Which of 12 films that contain sulfur has an electron affinity of 3.53 eV, within 0.10 eV? We calculate the electron affinity of one candidate at a time with PBEsol in CP2K.

From earlier calculations, the band gap of each candidate is known. The values are as follows.

```
candidate,crystal structure,film,band gap (eV)
Si5S2O8(0001),–,"9 Å, S at the surface",2.84
Pt2Se3S(010),Cm,3.7 Å,0.74
Hf3S2O4(100),–,"8 Å, S at the surface",1.53
PbS(001),rock salt,18.0 Å,0.91
BaSrSn2S4(010),–,"12 Å, Sr at the surface",1.61
PdSeS(001),P2_1/c,5.8 Å,0.58
Pb4TeSe2S(100),C2/m,7.1 Å,0.22
Rb3Sr3C3S2O7F3(11-20),–,"8 Å, S at the surface",3.16
Sr3Pb2S5(001),–,"15 Å, Pb at the surface",1.19
ZnS(11-20),R3m,5.7 Å,2.64
Rh2S3(0001),R-3c,7.9 Å,0.20
La5Bi5S2O18(001),–,"10 Å, S at the surface",0.19
```

For films that contain sulfur, earlier results link the two properties in opposite directions: where the band gap is larger, the electron affinity is mostly smaller. That pattern steers the search. First up is Pb4TeSe2S(100), yielding 4.92 eV. Since the value lies above the target, we choose BaSrSn2S4(010) for its larger band gap, 1.61 eV. Its result is 2.49 eV. On a straight line, the target sits at a band gap around 1.02 eV. We pick PbS(001), whose band gap of 0.91 eV comes closest, and obtain 3.53 eV. This is the crystal the search is after, found after three runs.